Aim of these runs: find the pressure at which the density of TiNbPb2O6 (P4/mmm) comes to 8.34 g/cm³ within 0.02 g/cm³. Method: rev-vdW-DF2, program: CP2K. Runs are possible at 0, 2.5, 5 and 10 GPa only, so I have to work with those points.

Starting point: 10 GPa, giving 8.64 g/cm³. Pressure raises the density. With the current value too high, that points me to 5 GPa, and the run there gives 8.44 g/cm³. Drawing a straight line through the last two results, I expect the target near 2.5 GPa. I run the closest setting, 2.5 GPa, and get 8.33 g/cm³. Close enough to 8.34 g/cm³. I stop the search after three runs.